Screening films with (110) faces that contain selenium for a target work function

To find which of 13 films with (110) faces that contain selenium has a work function of 3.89 eV within 0.09 eV, candidates are calculated one at a time with PBEsol in the unnamed plane-wave code.

For each candidate, the mean nearest-neighbour distance is already known from earlier calculations:

| candidate | crystal structure | film | mean nearest-neighbour distance (Å) |
|---|---|---|---|
| LaYSe2(110) | – | 8 Å, Y at the surface | 2.87 |
| Cd2SeS(110) | P4/mmm | 8.3 Å | 2.69 |
| TaNbSe8(110) | P422 | 12.5 Å | 2.49 |
| V4SeO7(110) | – | 13 Å, Se at the surface | 1.91 |
| LaSe(110) | rock salt | 8.5 Å | 2.95 |
| Cs2Pt3Se2S2(110) | Fmm2 | 11.2 Å | 2.59 |
| Cu4SeO(110) | P-43m | 9.9 Å | 1.97 |
| Cd2TeSe(110) | – | 8 Å, Te at the surface | 2.78 |
| Pd4As4Se3S(110) | – | 9 Å, S at the surface | 2.39 |
| IrSnSe(110) | P2_1/c | 8.6 Å | 2.47 |
| Sc5As4Se(110) | I4/m | 12.1 Å | 2.60 |
| PdSe2(110) | Pa-3 | 6.7 Å | 2.41 |
| Ag4TeSe5(110) | I4/m | 6.2 Å | 2.64 |

The choice is guided by a trend seen in earlier results for films with (110) faces that contain selenium: those with a larger mean nearest-neighbour distance mostly show a smaller work function.

1. The search starts with TaNbSe8(110), whose work function comes out as 4.04 eV.
2. Too high, so Cs2Pt3Se2S2(110) is tried next, with a larger mean nearest-neighbour distance of 2.59 Å. Its result is 3.98 eV.

This crystal is the one that was looked for, so the search ends after two runs.